### Finding the biaxial strain in the (001) plane at which RbCaInP2 (P-4m2) reaches a wanted minimum direct gap

Using VASP with PBEsol, we search for the biaxial strain in the (001) plane at which the minimum direct gap of RbCaInP2 (P-4m2) equals 1.03 eV, allowing 0.02 eV. Runs can be performed at -2.4, -1.2, 0, +1.2 and +2.4 %, but not at any intermediate setting.

The first calculation, at +2.4 %, yields 0.79 eV. The first run used an end setting of the range and gave a value that is too low, so only settings on one side remain. We therefore continue with 0 %, which gives 0.95 eV. Fitting a straight line to the last two runs gives about −1.2 %. Running at −1.2 %, the nearest setting, yields 1.02 eV. This lies within the tolerance, which completes the search.